Sought is the pressure at which La2AlGaO6 (P4/mmm) has a volume per atom of 10.89 Å³, within 0.02 Å³. Calculations with PBEsol in Quantum ESPRESSO are used. The settings available for runs are limited to 0, 2.5, 5 and 7.5 GPa.

A first run is made at 0 GPa, giving 11.16 Å³.

It is known that pressure lowers the volume per atom. With the current value too high, 2.5 GPa was therefore chosen next, and 11.03 Å³ was obtained.

The linear estimate based on the last two runs is 5.2 GPa. Taking the nearest available setting, 5 GPa, yields 10.90 Å³.

This is within the tolerance, and the search ends.